This search covered 14 crystals of space group Cmmm and sought a density of 5.763 g/cm³, within 0.300 g/cm³. Each candidate was calculated individually with PET-MAD-S 1.6 using UPET 0.3.1. For all candidates, the mean atomic mass was available beforehand and is listed below.

```
candidate  mean atomic mass (u)
VMoGe4                     72.9
Hf2TiNbN4                  69.2
Ta3V                      148.4
Ga3AlN4                    36.5
WGeO4                      53.4
TaW                       182.4
ZrTi3N4                    36.4
ZnCd3Te4                  114.1
Nb3Cu                      85.6
TiWO4                      49.3
LaSc2F9                    33.3
YAl2InN4                   39.2
LiLa4CuO8                  53.9
WMoS4                      68.0
```

Candidates were chosen according to earlier findings for crystals of space group Cmmm, in which a higher mean atomic mass mostly accompanied a higher density.

First, 6.243 g/cm³ was obtained for WMoS4. The result exceeded the target, so a candidate with a lower mean atomic mass was calculated next. For WGeO4, with 53.4 u, the result was 8.698 g/cm³. The value for WGeO4 did not follow the rule of thumb and lay further from the target. The mean atomic mass alone thus did not decide the outcome, and the search proceeded. As the result was too high, LaSc2F9 followed, with a lower mean atomic mass of 33.3 u. It gave 2.855 g/cm³. The last two results, joined by a straight line, pointed to a mean atomic mass of about 43.3 u. Among those left, YAl2InN4 was closest at 39.2 u, and it gave 5.787 g/cm³. The result met the target of 5.763 g/cm³ within the tolerance, and this crystal was taken as the one sought.